Ni3Si (Cu3Au type): setting the density of states near the Fermi level by thickness of a film with (111) faces

Goal of this search: a density of states near the Fermi level of 1.126 states/eV per atom for Ni3Si (Cu3Au type), with a tolerance of 0.008 states/eV per atom. The setting varied is thickness of a film with (111) faces. Calculations use RPBE in SIESTA. All structures come from an earlier relaxation with PBEsol. Only a limited set of settings is available. It consists of 4, 6, 8 and 10 Å.

First try: 10 Å. This gives 0.960 states/eV per atom.

The first run used the setting at one end of the range. Its result was too low. Only settings on one side remain, so 8 Å comes next. It gives 1.020 states/eV per atom.

The change helped, but the target is not reached yet. Next is 4 Å, further along. It gives 1.127 states/eV per atom.

That is close enough to 1.126 states/eV per atom. The search stops after three runs.